For Ti7CoCu8 (Pmm2), the strain along [001] under uniaxial stress is varied until the transverse strain comes within 0.100 % of 0.621 %. All runs use PBEsol in VASP 6.6.1. No setting other than -3, -1.5, +1.5 and +3 % is open for a run.

First run: -1.137 % at +3 %. The last result was too low. The choice of the next setting follows from the fact that a crystal that is stretched in one direction usually shrinks across it. That setting is +1.5 %. It yields -0.572 %. By a straight line through the last two results, the target lies at about -1.7 %. -1.5 % is the nearest setting that can be used. It gives 0.585 %. This is within the tolerance of the target. The search ends.

The complete set of runs is tabulated here in sequence.

\begin{tabular}{lr}
\hline
strain (\%) & transverse strain (\%) \\
\hline
3 & -1.137 \\
1.5 & -0.572 \\
-1.5 & 0.585 \\
\hline
\end{tabular}